This section searches 10 crystals of space group Imm2 that contain nitrogen for a density of states near the Fermi level of 0.30 states/eV per atom within 0.01 states/eV per atom, calculating one candidate after another with PBE in SIESTA. The geometries were taken from a prior relaxation with PBEsol.

The mean atomic mass of each candidate, known beforehand, is given in the table.

| candidate | mean atomic mass (u) |
|---|---|
| HfTaCrN3 | 75.58 |
| Al2InAsN2 | 45.29 |
| HfTaNbN3 | 82.39 |
| WMo3N2 | 83.28 |
| In3AsN2 | 74.57 |
| TaNb3N4 | 64.46 |
| HfTiTaN3 | 74.89 |
| ZrHfVN3 | 60.45 |
| InB2PN2 | 32.57 |
| HfNb2CN2 | 67.39 |

In earlier results for crystals of space group Imm2 that contain nitrogen, the density of states near the Fermi level mostly rises with the mean atomic mass: a higher mean atomic mass goes with a higher density of states near the Fermi level. The candidates are chosen accordingly.

1. Starting with HfTiTaN3, the calculated density of states near the Fermi level is 0.36 states/eV per atom.
2. Since the value lies above the target, HfNb2CN2 is chosen for its lower mean atomic mass of 67.39 u. It yields 0.31 states/eV per atom.

With this result the crystal matches the target of 0.30 states/eV per atom within the tolerance, and the search stops.